We search 13 crystals of the Cu3Au type that contain platinum for a transverse speed of sound of 1.90 km/s, allowing 0.01 km/s. One candidate at a time is calculated with EAM in LAMMPS.

Previous calculations supply the mean nearest-neighbour distance for all candidates. They are collected in the following table.

| candidate | mean nearest-neighbour distance (Å) |
|---|---|
| CuPt3 | 2.700 |
| AgPt3 | 2.772 |
| FePt3 | 2.700 |
| TiPt3 | 2.798 |
| Co3Pt | 2.560 |
| AlPt3 | 2.769 |
| PdPt3 | 2.763 |
| NiPt3 | 2.697 |
| Cu3Pt | 2.555 |
| Fe3Pt | 2.565 |
| Pd3Pt | 2.745 |
| Ni3Pt | 2.530 |
| Ag3Pt | 2.824 |

Earlier results for crystals of the Cu3Au type that contain platinum show that those with a larger mean nearest-neighbour distance mostly have a lower transverse speed of sound. This guides the choice of the next candidate.

The first candidate is Ni3Pt, with a transverse speed of sound of 2.28 km/s. This is too high, so the next candidate has a larger mean nearest-neighbour distance: AlPt3, at 2.769 Å. It gives 1.90 km/s. With 1.90 km/s, AlPt3 meets the target after two runs.